Which of these 14 crystals of space group R3m has an effective hole mass of 2.266 mₑ, within 0.060 mₑ? I calculated the effective hole mass with r2SCAN in VASP, one candidate at a time. Earlier calculations already give the band gap for all candidates. Here they are:

```
candidate   band gap (eV)
Al5B2P7             1.434
CaZrHfPbO6          4.151
Zn2TeSe             1.039
RbBrO3              4.268
Al3B4N7             3.677
Sc3In2N5            1.383
Al7Sb2P5            0.418
Mg2Zn2CdO5          1.042
MgZn4Te5            1.829
Ga7As5P2            1.223
Al3GaSb3As          0.624
MgZnCd2O4           0.715
YSc2AlN4            0.595
Be4CdS5             2.301
```

In earlier results for crystals of space group R3m, the effective hole mass is mostly larger when the band gap is larger. This trend guides the choice.

The first candidate is Be4CdS5, and its effective hole mass comes out as 0.749 mₑ.

Too low. I moved to RbBrO3, whose band gap is larger at 4.268 eV, and got 2.267 mₑ.

This crystal is the match, and the search is finished after two runs.